Finding the strain along [11-20] under uniaxial stress at which AlN (wurtzite) reaches a target volume per atom

Which strain along [11-20] under uniaxial stress gives AlN (wurtzite) a volume per atom of 10.51 Å³, allowing 0.01 Å³? The answer comes from calculations with PET-MAD-S 1.6, run in UPET. Runs can only be done at -1, 0, +1 and +2 %. Nothing in between is available.

We start at 0 % and obtain 10.41 Å³. The value so far is too low. Since stretching a crystal usually gives it more volume, the next run moves to +1 %, which gives 10.46 Å³.

Joining the last two results by a straight line gives about +2.0 % for the target. At +2 %, the nearest setting, the result is 10.51 Å³. This lies within the tolerance, and the search ends.